For W2Mo2Te5Se2S (Cm), the question was at which biaxial strain in the (100) plane its strain normal to the plane would equal -1.22 %, to within 0.10 %. Runs with rVV10 in the unnamed code were made to answer it. The calculations were restricted to the settings -2.4, -1.2, +1.2 and +2.4 %, and no other values were accessible.

A first run was made at -2.4 % and gave 1.48 %. The value so far was too high. Since a crystal that is stretched in a plane usually gets thinner across it, the next run used -1.2 %, which gave 0.77 %. A straight line through the last two runs reached the target at about +2.2 %. The nearest available setting was +2.4 %, which gave -1.23 %. That value was close enough to -1.22 %, and no further runs were made. In total the search took three runs.